## Pressure required for a target volume per atom in As2H2C9S2Cl2 (P-1)

The task is to find the pressure at which the volume per atom of As2H2C9S2Cl2 (P-1) reaches 15.3 Å³, within 0.1 Å³. This is determined by calculations with r2SCAN+D3(BJ) in the unnamed plane-wave code. Settings other than 0, 0.5, 1 and 2 GPa cannot be run.

A first calculation at 0 GPa yields 15.9 Å³.
The last value is too high. Because pressure lowers the volume per atom, the search moves to 1 GPa. The result there is 14.9 Å³.
A linear estimate from the last two points puts the target near 0.60 GPa. The run at 0.5 GPa, the closest available setting, gives 15.3 Å³.
The result is within the tolerance, so no further runs are needed. Total: three runs.